Which of 13 films that contain arsenic has an ionisation energy of 3.60 eV, within 0.02 eV? The ionisation energy is calculated for one candidate at a time with PBEsol in the unnamed plane-wave code. For each candidate, the mean nearest-neighbour distance is already known from previous calculations and is listed below.

<table>
<tr><th>candidate</th><th>crystal structure</th><th>film</th><th>mean nearest-neighbour distance (Å)</th></tr>
<tr><td>Ga3InSb2AsP(010)</td><td>Cm</td><td>6.3 Å</td><td>2.473</td></tr>
<tr><td>AlGaIn4As6(010)</td><td>Cm</td><td>6.3 Å</td><td>2.538</td></tr>
<tr><td>ZnInAsSe(11-20)</td><td>R3m</td><td>4.2 Å</td><td>2.436</td></tr>
<tr><td>Ga3InSbAs3(010)</td><td>Cm</td><td>6.2 Å</td><td>2.497</td></tr>
<tr><td>AlGaInAs3(10-10)</td><td>P6_3mc</td><td>10.6 Å</td><td>2.469</td></tr>
<tr><td>Ga2InAs3(100)</td><td>Imm2</td><td>10.2 Å</td><td>2.470</td></tr>
<tr><td>Cd2Ge2As3N(110)</td><td>–</td><td>8 Å, N at the surface</td><td>2.211</td></tr>
<tr><td>In5Sb2AsP2(010)</td><td>Cm</td><td>4.4 Å</td><td>2.567</td></tr>
<tr><td>Ga4SbAsP2(010)</td><td>Cm</td><td>4.0 Å</td><td>2.350</td></tr>
<tr><td>Sr2ZnAsP(100)</td><td>Cmc2_1</td><td>6.3 Å</td><td>2.619</td></tr>
<tr><td>Al2Ga3As5(11-20)</td><td>R3m</td><td>8.0 Å</td><td>2.434</td></tr>
<tr><td>Ga5Sb3As2(100)</td><td>Imm2</td><td>6.3 Å</td><td>2.526</td></tr>
<tr><td>Zn7Al7As2P5S7(11-20)</td><td>–</td><td>13 Å, As at the surface</td><td>2.307</td></tr>
</table>

Previous results for films that contain arsenic point to a common trend, in which candidates with a larger mean nearest-neighbour distance mostly have a lower ionisation energy. This trend is used to pick the next candidate. The search begins with Ga4SbAsP2(010), which gives 5.26 eV. Since the value is too high, a candidate with a larger mean nearest-neighbour distance is chosen next. This is Sr2ZnAsP(100), whose mean nearest-neighbour distance is 2.619 Å, and its result is 3.60 eV. That meets the target of 3.60 eV within the tolerance, and the search stops after two runs.